The target is a mean nearest-neighbour distance of 2.410 Å for AlGaIn2P4 (P-4m2), to within 0.001 Å. Runs with PBEsol in VASP at different values of the biaxial strain in the (001) plane are used to locate it. The calculations are restricted to the following settings: -1, -0.5, 0, +0.5 and +1 %.

The first run, at 0 %, gives 2.418 Å. Because stretching a crystal usually moves its atoms apart, a result that is too high tells us which side of the range to try next. We therefore choose -1 % and obtain 2.410 Å. This lies within the tolerance, which completes the search.